The aim is to find which of 13 crystals that contain tin has a bulk modulus of 70 GPa, within 6 GPa. The bulk modulus is calculated for one candidate at a time, with MACE-MPA-0 in MACE. For each candidate, the formation energy is available from earlier calculations. The table that follows gives these values.

| candidate | formation energy (eV/atom) |
|---|---|
| Sr4TiSnO8 (C2/m) | −2.8642 |
| CdSn2O5 (Cmcm) | −1.6165 |
| MnSnS3 (R3) | −0.4395 |
| GeSnPb8C6 (F-43m) | 1.2084 |
| Tl2SnBiAsS6 (P3) | −0.3337 |
| HgSnPb2Te4 (P2/m) | −0.2885 |
| SiGe2SnO8 (Pm) | −1.9769 |
| InAgSnO4 (Pmc2_1) | −1.2788 |
| SnPb3O6 (R-3) | −1.3033 |
| Zr2AuIrSn2 (R3m) | −0.6648 |
| Ag2AuSn (Amm2) | −0.0541 |
| InCuSnO4 (Imma) | −1.3067 |
| Hf4Cu3SnO12 (Im-3) | −2.4861 |

Among crystals that contain tin, a higher formation energy mostly goes with a lower bulk modulus, as earlier results show. The search uses this to choose the next candidate.

The first calculation is for Zr2AuIrSn2. It yields a bulk modulus of 113 GPa. Since the result is too high, Ag2AuSn is chosen next for its higher formation energy of −0.0541 eV/atom. It yields 70 GPa. With this result, the target of 70 GPa is met within the tolerance. The crystal sought has thus been found.